It is to be found which of 14 crystals of space group R-3m reaches a density of 7.19 g/cm³ to within 0.20 g/cm³. For this, PET-OMAD-S calculations in UPET are run on one candidate at a time. The table below lists the known mean atomic mass of each candidate.

| candidate | mean atomic mass (u) |
|---|---|
| Bi4Se3 | 153.26 |
| Zn3In2 | 85.16 |
| Ti2C | 35.91 |
| MgZrN2 | 35.89 |
| Mg8Te3Se4S | 57.82 |
| RbScSe2 | 72.09 |
| Ge2TeS | 76.23 |
| CdPb3Te4 | 155.55 |
| Na2BrCl | 40.33 |
| Hf2C | 123.00 |
| CuSn | 91.13 |
| Cu6AsP3 | 54.91 |
| ZrTi4N5 | 35.27 |
| Zr2C | 64.82 |

Earlier results for crystals of space group R-3m show that those with a higher mean atomic mass mostly have a higher density. This trend is used to guide the choice of candidates.

A first calculation was made for MgZrN2, giving 5.27 g/cm³.

To bring the result up, a candidate with a higher mean atomic mass is needed. The next calculation is for Zr2C, with a mean atomic mass of 64.82 u, and gives 6.37 g/cm³.

A straight line through the last two results puts the target at a mean atomic mass of about 86.39 u. Of the remaining candidates, Zn3In2 comes nearest (85.16 u), and it gave 7.09 g/cm³.

The search was completed after three runs: Zn3In2 gives 7.09 g/cm³, within the tolerance.